For Zr6NiGe2 (P-62m), find the share of Zr replaced by Ta that gives a lattice parameter a of 7.106 Å, to within 0.020 Å. You compute each setting with PET-OMat-S in UPET 0.3.1. Only the settings 0, 33.3, 50, 83.3 and 100 % are available for runs.

You start at 0 % and obtain 7.508 Å. The first value is too high, and the setting behind it already lies at the edge of the range. The remaining candidates all lie on one side, and 50 % comes next. It yields 7.349 Å. The value moved toward the target but did not reach it. You continue to 83.3 % and get 7.190 Å. That step helps but falls short, so you go on to 100 %, which yields 7.094 Å. With 7.094 Å at 100 %, the target is met, and the search ends after four runs.